**Pressure as a control of the density in NiSi2 (fluorite)**

This section locates, by PBE calculations in Quantum ESPRESSO 7.5, the pressure for which the density of NiSi2 (fluorite) equals 5.117 g/cm³ within 0.020 g/cm³. Calculations are available only at 0, 4, 8, 12 and 16 GPa.

The calculation at 0 GPa, the starting point, gives 4.728 g/cm³.

The value so far is too low. Since pressure raises the density, the next run used 8 GPa, which gave 4.968 g/cm³.

Drawing a straight line through the last two results gives about 13.0 GPa for the target. At 12 GPa, the nearest setting available, the result is 5.072 g/cm³.

The last step moved in the right direction but not far enough, so the next run is at 16 GPa, further on. It gives 5.172 g/cm³.

The search ends unsuccessfully: 12 GPa and 16 GPa are neighbours whose results enclose 5.117 g/cm³, yet both miss the tolerance. Interpolating linearly gives about 13.8 GPa. Of the two, 12 GPa is closer, at 5.072 g/cm³.